In this example we want to find the biaxial strain in the (001) plane at which the volume per atom of Hf2Ta3NbC6 (Pm) comes to 11.290 Å³, within 0.020 Å³. We answer this with calculations using MACE-MPA-0 in MACE. Only -3, -2, -1 and 0 % are available as settings for the runs, and any answer must be chosen from among them.

We begin with a first run at 0 %, which gives 11.586 Å³. With a value that is too high, we can use what physics tells us to pick the next setting. In this case stretching a crystal usually gives it more volume, which points toward −2 %, and that setting gives 11.286 Å³. This is close enough to 11.290 Å³ to count as a match, so no further runs are needed. In total we made two runs.